We now ask which of 10 crystals that contain sulfur has an elastic constant C12 of 8 GPa, within 1 GPa. The elastic constant C12 is calculated with PET-MAD-S 1.6 in UPET, one candidate at a time. Earlier calculations provide the mean nearest-neighbour distance of every candidate, which we collect here.

| candidate | structure | mean nearest-neighbour distance (Å) |
|---|---|---|
| CdCu4S5 | R3m | 2.275 |
| ZrS | WC type | 2.651 |
| Cd6TeSe3S2 | P3m1 | 2.617 |
| AlSnS2F | P4/mmm | 2.307 |
| MgGeSeS | R3m | 2.660 |
| Hg6SeS5 | P3m1 | 2.579 |
| CdHgSeS | P3m1 | 2.595 |
| CdZnS2 | R3m | 2.385 |
| Cs4SeS4 | P-43m | 2.890 |
| In5AuS8 | F-43m | 2.516 |

Among crystals that contain sulfur, a larger mean nearest-neighbour distance has mostly gone together with a lower elastic constant C12 in earlier results. This helps us decide which candidate to try next. We start the search with CdCu4S5 and obtain 68 GPa. Since the value is too high, the next candidate should have a larger mean nearest-neighbour distance. We take Cs4SeS4, with 2.890 Å, which gives 9 GPa. This crystal is the one we were looking for, so the search ends here.